Share of As replaced by N as a control parameter for the density of BAs (wurtzite)

Calculations at the PBEsol level with the unnamed code were used to find the share of As replaced by N for which the density of BAs (wurtzite) equals 5.261 g/cm³ to within 0.040 g/cm³. The available settings are restricted to 0, 33.3, 50, 83.3 and 100 %.

At 83.3 %, a value of 4.148 g/cm³ was obtained. The value was too low. To establish the direction of the change, a further run was carried out at 50 %, which gave 4.935 g/cm³. The target is reached at about 36 % according to a straight line through the last two results. At 33.3 %, the closest available setting, 5.161 g/cm³ was found. As the target had not yet been reached, the setting was moved further to 0 %, where 5.261 g/cm³ was obtained. Agreement within the tolerance was thereby reached after four runs, and the search was ended.

For reference, the runs discussed above are tabulated below in the order in which they were made.

```
share replaced (%)  density (g/cm³)
83.3                          4.148
50                            4.935
33.3                          5.161
0                             5.261
```